## A search among crystals of space group P4/mmm for a chosen shear modulus

I sought, among 11 crystals of space group P4/mmm, a crystal with a shear modulus of 75.43 GPa within 5.00 GPa. The shear modulus was computed with PBEsol in VASP 6.6.1, one candidate at a time.

The table below gives the mean nearest-neighbour distance for each candidate, as obtained in earlier calculations.

| candidate | mean nearest-neighbour distance (Å) |
|---|---|
| Mg3BN3 | 1.76 |
| HfNbGe2 | 2.64 |
| ZrHfCN | 2.29 |
| Hf3VN4 | 2.15 |
| Sc2AsP | 2.67 |
| Al2RuOs | 2.59 |
| Mg3ZnO4 | 2.10 |
| HfCo2Si | 2.46 |
| Mn2NiPt | 2.60 |
| Sn2Pb2TeSe2S | 2.96 |
| BaSrAsCl | 3.16 |

In earlier results for crystals of space group P4/mmm, the mean nearest-neighbour distance and the shear modulus have mostly moved in opposite directions, a larger mean nearest-neighbour distance going with a lower shear modulus. I follow this trend in picking the next candidate. For BaSrAsCl, the first candidate, I obtain 21.61 GPa. Since the value falls short of the target, the next candidate should have a smaller mean nearest-neighbour distance. I chose Sc2AsP (2.67 Å) and obtained 61.33 GPa. A linear estimate from the last two results places the target near a mean nearest-neighbour distance of 2.50 Å. The closest remaining candidate is HfCo2Si (2.46 Å), which gives 79.95 GPa. This crystal is the one sought, and three runs were enough to find it.